Crystals that contain aluminium: selection by effective hole mass

Among 10 crystals that contain aluminium, a crystal is sought whose effective hole mass equals 0.50 mₑ, within 0.03 mₑ. Each candidate is calculated in turn with PBEsol in SIESTA 5.4.2.

Values of the minimum direct gap, taken from earlier calculations, are shown for every candidate in the table.

```
candidate    structure  minimum direct gap (eV)
AlGa2N3             R3                      2.7
Al3CuAs2Te2      P-4m2                      0.8
Al6InN7           R-3m                      3.4
Al4GeSb2Se       I-42m                      0.7
Al3AsP2           P3m1                      2.3
YAl4GaN6          P3m1                      2.6
AlGaHgSe4          I-4                      1.5
Al4Sb2AsP           Cm                      1.0
Al2Ga3As5        I-4m2                      1.0
AlGaSbAs           R3m                      0.4
```

Guided by earlier results for crystals that contain aluminium, in which a larger minimum direct gap mostly came with a larger effective hole mass, the search picks its candidates accordingly.

Calculation begins with Al4GeSb2Se, which gives 0.19 mₑ.

The value is below the target. Moving to a larger minimum direct gap, the search turns to Al3AsP2 (2.3 eV), which gives 0.30 mₑ.

A larger minimum direct gap is needed after this low result, and Al6InN7, at 3.4 eV, is calculated next, giving 0.77 mₑ.

A linear estimate puts the target at a minimum direct gap of about 2.8 eV. Of the remaining crystals, AlGa2N3 is nearest, at 2.7 eV, and it yields 0.50 mₑ.

This crystal is therefore the one sought, and the search ends.